The study seeks the biaxial strain in the (0001) plane at which Zr6CN3 (R3) has a mean nearest-neighbour distance of 2.2488 Å, within 0.0020 Å. We run r2SCAN in VASP to find it. Runs are available at -4.5, -3, -1.5 and 0 % and at no other setting.

The search begins at 0 %, which gives 2.2744 Å.

The value so far is too high. Since stretching a crystal usually moves its atoms apart, the search moves to -3 %, which gives 2.2489 Å. The result lies within the tolerance, which ends the search after two runs.